## Finding the biaxial strain in the (0001) plane that gives Cu2AgSn (P-6m2) a chosen strain normal to the plane

The aim is a strain normal to the plane of 1.4 % for Cu2AgSn (P-6m2), within 0.1 %, and the setting to vary is the biaxial strain in the (0001) plane. Each run is an r2SCAN calculation in GPAW 26.7.0. For this question I work with the settings -1.6, -0.8, +0.8 and +1.6 % only, because those are the ones at which a run can be done.

I begin at -0.8 %, which gives 0.7 %.

So far the result is too low, and I know that a crystal that is stretched in a plane usually gets thinner across it. That points me to -1.6 %. It gives 1.4 %. This is close enough to the target of 1.4 %, and the search ends after two runs.